The task is to find the pressure at which La3YAl4O12 (Im-3m) has a band gap of 3.46 eV, within 0.01 eV. I use PBE in Quantum ESPRESSO 7.5 for the calculations. Before these calculations, I relaxed the crystal structures with a different method, PBEsol. For this exercise, runs are possible at 0, 3, 6 and 12 GPa only.

At 0 GPa, the first result is 3.37 eV. My first run already used a setting at one end of the range, and its value came out too low. That leaves only settings on one side, so I try 3 GPa next. It gives 3.39 eV. I fit a straight line to the last two runs and read off about 13.5 GPa. The run at 12 GPa, the nearest available setting, gives 3.46 eV. With 3.46 eV at 12 GPa, I have reached 3.46 eV within the tolerance, after three runs.